At what share of Cd replaced by Zn does CdSnO2 (Cm) get a band gap of 0.833 eV, within 0.020 eV? Calculations with LDA in GPAW answer that. The crystal structures had been relaxed with PBEsol before these calculations. As for the grid, it covers 0, 33.3, 66.7 and 100 % and nothing in between, since no other settings could be run.

First try: 100 %, which gives 1.196 eV. With the first run at the end of the range already too high, the search could only move one way. Running 66.7 % gave 1.118 eV. Since the change was in the right direction but too small, 33.3 % comes next, with 0.968 eV. Drawing a straight line through the last two points puts the target near 3 %. At 0 %, the closest setting available, the result is 0.822 eV. With that, the target is met within tolerance and no further runs are needed.

If you want to check the numbers, every run is in the table below, in the order of the steps above.

| share replaced (%) | band gap (eV) |
|---|---|
| 100 | 1.196 |
| 66.7 | 1.118 |
| 33.3 | 0.968 |
| 0 | 0.822 |